The workflow varies the share of As replaced by P for TaVSi2As2 (P4mm). It stops when the calculated density is within 0.050 g/cm³ of 7.854 g/cm³. All runs use SevenNet-0 in SevenNet 0.13.0. Runs are possible only at the following settings: 0, 25, 50, 75 and 100 %.

The first run is at 75 %. It gives 7.062 g/cm³. The value is too low. One run is not enough to know which way to go. A second run at 50 % provides this. It gives 7.346 g/cm³. The last two results define a straight line. This line meets the target at about 5 %. The next run uses the nearest setting, 0 %, and gives 7.841 g/cm³. The result is close enough to the target. The search finishes after three runs.

The table that follows gives all runs in the sequence in which they were carried out.

```
share replaced (%)	density (g/cm³)
75	7.062
50	7.346
0	7.841
```